Goal: find the biaxial strain in its plane that brings the maximum zone-centre phonon frequency without LO shift of BN (single layer) to 1238.26 cm⁻¹ within 7.00 cm⁻¹, using PBEsol calculations in GPAW. Only the following settings can be run: 0, +0.8, +1.6 and +2.4 %.

The first run, at +0.8 %, gives 1321.96 cm⁻¹. The value is above the target. With only one point I cannot tell which way to move, so I ran a second calculation at 0 %, which gives 1366.39 cm⁻¹. The straight line through the last two results meets the target at about +2.31 %. At +2.4 %, the closest setting, the result is 1236.07 cm⁻¹. This is close enough to the target of 1238.26 cm⁻¹, and the search ends after three runs.